Calculations with LDA in the unnamed code are used to find the pressure at which Sc2CdSnO6 (P-6m2) has a density of 5.78 g/cm³. A deviation of up to 0.02 g/cm³ is accepted. Runs can only be done at 0, 3, 6 and 9 GPa.

At 0 GPa, the first value is 5.48 g/cm³.

So far the result is too low. It is known that pressure raises the density. This points to 3 GPa as the next setting, which gives 5.59 g/cm³.

Drawing a straight line through the last two results puts the target near 8.2 GPa. The next run is at 9 GPa, the nearest setting available, and gives 5.79 g/cm³.

That meets the target within the tolerance, so the search finishes with three runs.